The question here is which of the 9 crystals that contain aluminium comes to a maximum zone-centre phonon frequency without LO shift of 438.81 cm⁻¹, to within 10.00 cm⁻¹. Calculations are done one candidate at a time, with optB86b-vdW in VASP 6.6.1. Previous calculations supply the mean nearest-neighbour distance of each candidate, shown in the table that follows.

```json
[
  {"candidate": "Al4PN3", "structure": "P-43m", "mean nearest-neighbour distance (Å)": 1.998},
  {"candidate": "AlSb", "structure": "zinc blende", "mean nearest-neighbour distance (Å)": 2.685},
  {"candidate": "Sc2AlN3", "structure": "P-3m1", "mean nearest-neighbour distance (Å)": 2.163},
  {"candidate": "LaAlO3", "structure": "cubic perovskite", "mean nearest-neighbour distance (Å)": 2.052},
  {"candidate": "AlRu", "structure": "CsCl type", "mean nearest-neighbour distance (Å)": 2.590},
  {"candidate": "LiAl", "structure": "Fd-3m", "mean nearest-neighbour distance (Å)": 2.753},
  {"candidate": "AlAs", "structure": "zinc blende", "mean nearest-neighbour distance (Å)": 2.472},
  {"candidate": "AlN", "structure": "zinc blende", "mean nearest-neighbour distance (Å)": 1.901},
  {"candidate": "AlAgTe2", "structure": "I-42d", "mean nearest-neighbour distance (Å)": 2.679}
]
```

For crystals that contain aluminium, earlier results link a larger mean nearest-neighbour distance to a lower maximum zone-centre phonon frequency without LO shift in most cases, so candidates were chosen with this in mind.

Starting with AlRu, the calculated maximum zone-centre phonon frequency without LO shift is 315.73 cm⁻¹. With the result too low, the next choice is AlAs, which has a smaller mean nearest-neighbour distance (2.472 Å). The calculation gives 350.57 cm⁻¹. Draw a straight line through the last two results. It reaches the target near a mean nearest-neighbour distance of 2.173 Å. The closest remaining candidate is Sc2AlN3 (2.163 Å), and it gives 698.23 cm⁻¹. The search ended without a match. On the results gathered and the rule that guided the search, the wanted crystal should have a mean nearest-neighbour distance between 2.163 Å and 2.472 Å, but none of the untried candidates falls in that range. The closest result was that of AlAs, at 350.57 cm⁻¹.